The question here is which of the 11 films that contain oxygen comes to an electron affinity of 4.4 eV, to within 0.2 eV. Calculations are done one candidate at a time, with r2SCAN in the unnamed plane-wave code.

The table below lists the band gap of each candidate, taken from earlier calculations.

```
candidate       crystal structure    film  band gap (eV)
TiWO5(100)                 Pmn2_1   9.4 Å          1.511
BeO(101)                 P4_2/mnm   7.0 Å          6.156
SnSiO4(110)                C222_1  15.4 Å          3.270
TeO2(100)                P4_12_12  12.1 Å          3.411
LaClO(100)                 P4/nmm   4.1 Å          5.173
PbSeO3(001)                P2_1/m  12.8 Å          3.857
MgO(11-20)               wurtzite  13.2 Å          3.834
ScAl2InO6(001)             P2_1/c   7.7 Å          2.079
CdSnO3(11-20)                 R3c  11.1 Å          1.250
LiTaO3(11-20)                 R3c  10.3 Å          4.022
MgTiO3(0001)                  R-3  18.7 Å          2.878
```

Earlier results for films that contain oxygen show that those with a larger band gap mostly have a smaller electron affinity, and this guided the choice of candidates.

Starting with BeO(101), the calculated electron affinity is 1.3 eV. The value is below the target, so TeO2(100) is chosen for its smaller band gap of 3.411 eV. Its result is 2.6 eV. As the result falls short of the target, the next candidate has a smaller band gap. TiWO5(100) (1.511 eV) yields 5.3 eV. Taking the last two results as points on a straight line places the target at a band gap near 2.144 eV. With 2.079 eV, ScAl2InO6(001) is the nearest remaining candidate. It gives 4.0 eV. The search was closed at this point. Its rule, together with the values found so far, narrows the band gap of the crystal sought to between 1.511 eV and 2.079 eV. None of the candidates still untried lies within that range, and the closest result remains ScAl2InO6(001)'s, at 4.0 eV.